Here I looked for the pressure that gives Li2NbOsS6 (R-3) a change in volume per atom of −7.5 %, allowing a deviation of 0.4 %. All runs used SevenNet-l3i5 in SevenNet 0.13.0. One thing to be aware of is that the setting cannot be varied freely. Runs are possible at 2, 4, 6 and 8 GPa and at no other values.

A first run at 2 GPa gives −2.8 %. Starting at an extreme setting has a useful consequence here: the value was too high, so every remaining candidate lies on the same side. The next run used 4 GPa and returned −5.3 %. If the value changed linearly, the target would be reached near 5.8 GPa. So the next run is at 6 GPa, the nearest setting available, giving −7.7 %. That is close enough to −7.5 %, so no further runs were needed.